Which of 12 crystals that contain germanium has a minimum direct gap of 0.88 eV, within 0.09 eV? We calculate the minimum direct gap one candidate at a time with WC in ABINIT. A relaxation with PBEsol provides the crystal structures used here.

For each candidate, the mean atomic mass is already known:

| candidate | structure | mean atomic mass (u) |
|---|---|---|
| CsGeI2Br | Cm | 108 |
| RbGeI2Br | Cm | 98 |
| Ge3N4 | P6_3/m | 39 |
| GeO2 | P3_221 | 35 |
| TlGeI2Br | Cm | 122 |
| Si8GeSnC10 | Pm | 27 |
| Ge2TeS | Cm | 76 |
| HfSi2GeO8 | Imm2 | 36 |
| Si2GeSnO8 | Imm2 | 31 |
| GeO2 | rutile | 35 |
| SiGe | P3m1 | 50 |
| SiGeO4 | Cmmm | 27 |

Among crystals that contain germanium, a higher mean atomic mass mostly goes with a smaller minimum direct gap, according to earlier results. This guides our choice of candidates.

A first calculation for Ge3N4 yields 2.12 eV. Too high, so we turn to a higher mean atomic mass and pick Ge2TeS (76 u). The result is 0.44 eV. That is too low, so we take a crystal with a lower mean atomic mass: SiGe, with 50 u. It gives 0.95 eV. That matches the target 0.88 eV within the tolerance, and the search stops at this crystal after three runs.